The strain along [0001] under uniaxial stress at which NbC (WC type) reaches the transverse strain I was after

Using r2SCAN in GPAW 26.7.0, I looked for the strain along [0001] under uniaxial stress at which the transverse strain of NbC (WC type) equals -0.187 % to within 0.030 %. The settings available to me were limited to -1.6, -0.8, +0.8 and +1.6 %.

I began with +1.6 %, which gives -0.325 %. So far the value was too low. It is well established that a crystal that is stretched in one direction usually shrinks across it, so the next setting to try was +0.8 %, and it gave -0.169 %. That is close enough to the target of -0.187 %, so the search ends after two runs. An interpolation between the runs suggests that exactly -0.187 % is reached near +0.892 %.